We determine the strain along [0001] under uniaxial stress at which the band gap of SnSe2 (CdI2 type) reaches 0.511 eV within 0.001 eV, using LDA calculations in GPAW. Geometries were taken from a preceding r2SCAN+D3(BJ) relaxation. Calculations are available only at the following settings: -1, 0, +1 and +2 %.

Starting at 0 %, the calculation returns 0.488 eV. Too low. To determine the trend, a second run is made at +2 %, yielding 0.514 eV.

The target lies between the results at 0 % and +2 %. The intermediate setting +1 % gives 0.511 eV. The target is met at +1 % with 0.511 eV, after three runs in total.